This entry searches 10 crystals of space group Pm for an effective hole mass of 0.650 mₑ, within 0.030 mₑ. Each candidate is calculated in turn with r2SCAN in VASP. PBE was used for the preceding structure relaxation. Earlier calculations provide these values of the band gap:

| candidate | band gap (eV) |
|---|---|
| LuYSc2O6 | 3.5 |
| Cd4Te2SeS | 0.5 |
| AlGa2BP4 | 1.0 |
| Pb2TeS | 0.7 |
| TiSnPb2O6 | 2.4 |
| BaTiSO2 | 2.1 |
| Al2Ga2SbAs3 | 0.6 |
| WSi2PbO8 | 0.7 |
| ZnCd3Se2S2 | 1.1 |
| Mg3Zn5Te8 | 2.0 |

Among crystals of space group Pm, those with a larger band gap mostly have a larger effective hole mass. The search uses this as a guide.

Pb2TeS is calculated first. It gives 0.177 mₑ. Below the target. The search turns to TiSnPb2O6, whose band gap is 2.4 eV, a larger value. Its result is 0.640 mₑ. The crystal meets the target. No further candidates are needed.